Here we search among 12 crystals of three elements for an elastic constant C11 of 279.9 GPa. A result within 10.0 GPa counts as a match. We calculate the candidates one after another with PET-OMat-S in UPET. The table below lists the volume per atom of each candidate, known from earlier calculations.

<table>
<tr><th>candidate</th><th>structure</th><th>volume per atom (Å³)</th></tr>
<tr><td>Al2CoAg</td><td>Heusler</td><td>14.0</td></tr>
<tr><td>Ta6GaPb</td><td>Pm-3</td><td>18.5</td></tr>
<tr><td>Al10NiW</td><td>P312</td><td>15.3</td></tr>
<tr><td>Nb6AlPt</td><td>P-4m2</td><td>17.7</td></tr>
<tr><td>Li3NbS4</td><td>P-43m</td><td>28.2</td></tr>
<tr><td>ScTiO3</td><td>cubic perovskite</td><td>11.4</td></tr>
<tr><td>MgPt2W</td><td>P4/mmm</td><td>15.7</td></tr>
<tr><td>YAlPt</td><td>P-62m</td><td>19.9</td></tr>
<tr><td>AgPd2Ge</td><td>Heusler</td><td>16.0</td></tr>
<tr><td>HfSiGe2</td><td>P-4m2</td><td>25.1</td></tr>
<tr><td>Hf2WC3</td><td>I4/mmm</td><td>11.7</td></tr>
<tr><td>Gd3SbC</td><td>Pm-3m</td><td>24.1</td></tr>
</table>

Earlier results for crystals of three elements show that those with a larger volume per atom mostly have a lower elastic constant C11. We can use this to guide our choice among the candidates.

1. We start with Ta6GaPb, whose elastic constant C11 comes out as 241.7 GPa.
2. Since the value is too low, a crystal with a smaller volume per atom is chosen next. This is Nb6AlPt, with 17.7 Å³, and it gives 284.1 GPa.

We can stop here: this crystal meets the target of 279.9 GPa.